Searching crystals that contain gallium for a target minimum direct gap

Which of 14 crystals that contain gallium has a minimum direct gap of 3.089 eV, within 0.100 eV? To find out, I calculated the minimum direct gap with G0W0@PBE in VASP 6.6.1 for one candidate after another. Before these calculations, the crystal structures were relaxed with PBEsol.

Each candidate is listed below with its mean atomic mass, known in advance.

```
candidate,structure,mean atomic mass (u)
YGaN2,P-4m2,46.66
GaAlP2,P3m1,39.66
Sc2GaN3,P-3m1,33.61
Ga2BP3,P3m1,40.53
ScGaO3,R3m,32.54
GaInBi2O6,P-6m2,69.85
Ga6AsP5,P3m1,54.01
YSc2GaN4,P2/m,38.07
Ga4As3P,Pmm2,66.83
GaAlN2,R3m,31.18
Sc2GaInN4,Pmmm,41.31
InGaZnO4,R3m,44.85
Ga4TeSeS2,Pm,68.70
GaBN2,R3m,27.14
```

The choice of candidates follows earlier results for crystals that contain gallium: there, those whose mean atomic mass is higher mostly have a minimum direct gap that is smaller.

I calculated ScGaO3 first. The result was 3.412 eV.

Since the result was too high, the next candidate needed a higher mean atomic mass. I chose YSc2GaN4, with 38.07 u, and got 1.178 eV.

From a linear estimate through the last two results, the target lies near a mean atomic mass of 33.34 u. The closest remaining candidate is Sc2GaN3, at 33.61 u. It gave 3.024 eV.

The value is close enough to 3.089 eV, so this crystal is the one I wanted, found after three runs.